**Which strain along [11-20] under uniaxial stress brings Ga3InSe2S2 (P3m1) to the wanted band gap?**

Our target is a band gap of 0.77 eV for Ga3InSe2S2 (P3m1), within 0.01 eV. We vary the strain along [11-20] under uniaxial stress and calculate each setting with PBE+D3(BJ) in GPAW. At present the workflow accepts just the settings -1, 0, +1 and +2 %.

The first result is 0.84 eV, at 0 %. We are above the target, but one result cannot show the direction. A second run at +1 % gives 0.77 eV. The value is close enough to 0.77 eV, so no further runs follow.